Search over biaxial strain in the (0001) plane for a target minimum direct gap in Ca2AsCl (P3m1)

The objective was a minimum direct gap of 2.51 eV (tolerance 0.01 eV) for Ca2AsCl (P3m1), adjusted through the biaxial strain in the (0001) plane. Runs were done in GPAW 26.7.0 with HSE06@PBE. The geometries used were taken from prior relaxations with PBEsol. Runs were possible only at -1.5, 0, +1.5 and +3 %.

Run one was done at 0 % and gave 2.38 eV. Too low. A further run at +3 % was made to establish the direction and returned 2.51 eV. This satisfied the target value, 2.51 eV, within the tolerance. The search was stopped after two runs.